**Which of the selenium-doped crystals that contain phosphorus has the wanted change in volume per atom?**

Using LDA in GPAW, we search 11 selenium-doped crystals that contain phosphorus for one with a change in volume per atom of 1.04 %, allowing a deviation of 0.09 %. Candidates are calculated one at a time. From earlier calculations, the candidates have the following values of distance to the site's neighbours.

| candidate | crystal structure | defect | mean distance to neighbours (Å) |
|---|---|---|---|
| AlP | zinc blende | Se-doped, cell of 32 atoms | 2.5139 |
| Al4GaP5 | I-4 | Se-doped, cell of 30 atoms | 2.4985 |
| AlInAsP | R3m | Se-doped, cell of 28 atoms | 2.5935 |
| AlB3As2P2 | R3m | Se-doped, cell of 32 atoms | 2.1578 |
| Al5AsP4 | R3m | Se-doped, cell of 40 atoms | 2.4974 |
| Al2AsP | P-4m2 | Se-doped, cell of 32 atoms | 2.5160 |
| Ga3As2P | Imm2 | Se-doped, cell of 30 atoms | 2.5288 |
| GaP | zinc blende | Se-doped, cell of 32 atoms | 2.5085 |
| ZnCdPF | P-6m2 | Se-doped, cell of 32 atoms | 2.5196 |
| Ga3InAs2P2 | R3m | Se-doped, cell of 32 atoms | 2.6018 |
| In2AsP | P3m1 | Se-doped, cell of 36 atoms | 2.6923 |

We can narrow the search with a trend seen in earlier results for selenium-doped crystals that contain phosphorus: those with a larger distance to the site's neighbours mostly also have a larger change in volume per atom.

The search starts with Se-doped AlInAsP, which gives 0.49 %. That is too low. Moving to a larger distance to the site's neighbours, we take Se-doped In2AsP, whose distance to the site's neighbours is 2.6923 Å. Its result is 1.03 %. With a result this close to 1.04 %, this crystal is the answer, found after two runs.